**Density across crystals that contain selenium: a search for a target value**

Which of 11 crystals that contain selenium has a density of 5.46 g/cm³, within 0.20 g/cm³? We calculate the density candidate by candidate with PBE in the unnamed code.

We start from the mean atomic mass, which is known for all candidates:

\begin{tabular}{lr}
\hline
candidate & mean atomic mass (u) \\
\hline
Zn3SeS2 (I-4m2) & 56.54 \\
Zn3SeS2 (P6\_3mc) & 56.54 \\
NaSe3 (R-3m) & 64.98 \\
Zn3BeSe4 (Pmn2\_1) & 65.13 \\
Pb3TeSe2 (P-3m1) & 151.19 \\
CaSe (NiAs type) & 59.52 \\
Ti2SiSe2 (P6/mmm) & 56.35 \\
Cd3TeSe2 (P3m1) & 103.80 \\
SnSe5 (P6/mmm) & 85.59 \\
IrSe (rock salt) & 135.60 \\
SnSe (P6\_3/mmc) & 98.84 \\
\hline
\end{tabular}

For crystals that contain selenium, earlier results link a higher mean atomic mass with a higher density in most cases. The next choice relies on this. The search opens with Zn3SeS2 (P6_3mc). Its density is 4.41 g/cm³. The result lies below the target. We move to a higher mean atomic mass and choose Zn3BeSe4 (65.13 u), which yields 4.95 g/cm³. This is too low, so we take a crystal with a higher mean atomic mass next: SnSe5, whose mean atomic mass is 85.59 u. It gives 5.46 g/cm³. The result lies within the tolerance. We take this crystal as the answer and end the search.